### Search over pressure for a target change in volume per atom in HfSiO4 (I4_1md)

The question was at which pressure the change in volume per atom of HfSiO4 (I4_1md) reaches −5.356 %, within 0.200 %. We answered it with LDA calculations in VASP 6.6.1. Runs were only possible at 5, 10, 15 and 20 GPa.

We started at 5 GPa, which gave −1.929 %. After the first run at the end of the range gave too high a value, the only settings left were on one side of it. We ran 15 GPa next. The result was −5.236 %. The run at 15 GPa gave −5.236 %, which met the target of −5.356 %. The search took two runs.